The search covers 11 crystals that contain sulfur and seeks a minimum direct gap of 2.191 eV, within 0.060 eV. The minimum direct gap of each candidate is calculated separately with PBEsol+D3(BJ) in GPAW 26.7.0. Structural relaxation preceded these calculations and was performed with HSE06. The table below lists each candidate together with its mean atomic mass, which is known beforehand.

```
candidate     structure  mean atomic mass (u)
AlAgS2            I-42d                  49.7
Zn2Cu4SiGeS8         C2                  46.4
SrS2               Immm                  50.6
GeS2           P4_12_12                  45.6
ZnS              P6_3mc                  48.7
Mg2InCuS4         I-42m                  44.4
CdAg2SiSe2S2         C2                  72.3
Cu2ZnSnS4           I-4                  54.9
SrAlGaS4         P4/nbm                  44.7
GaCuS2            I-42d                  49.3
In2S3              R-3c                  65.2
```

For crystals that contain sulfur, earlier results indicate that the mean atomic mass and the minimum direct gap mostly move in opposite directions: a higher mean atomic mass tends to accompany a smaller value of minimum direct gap. The choice of candidates follows this. The first candidate is SrAlGaS4, with a minimum direct gap of 2.857 eV. Too high a value calls for a higher mean atomic mass, so SrS2 (50.6 u) follows. It gives 1.491 eV. The last two results, joined by a straight line, point to a mean atomic mass of about 47.6 u. ZnS, with 48.7 u, is the closest remaining candidate and gives 1.941 eV. A straight line through the last two results places the target at a mean atomic mass of about 47.6 u. Of the remaining candidates, Zn2Cu4SiGeS8 comes closest with 46.4 u, and it gives 0.915 eV. The result for Zn2Cu4SiGeS8 moved away from the target, against the rule of thumb, so the mean atomic mass does not account for everything. The search continues. Because the result is too low, GeS2 is calculated next. Its mean atomic mass of 45.6 u is lower, and it yields 2.180 eV. With this result the search for a crystal matching 2.191 eV is complete.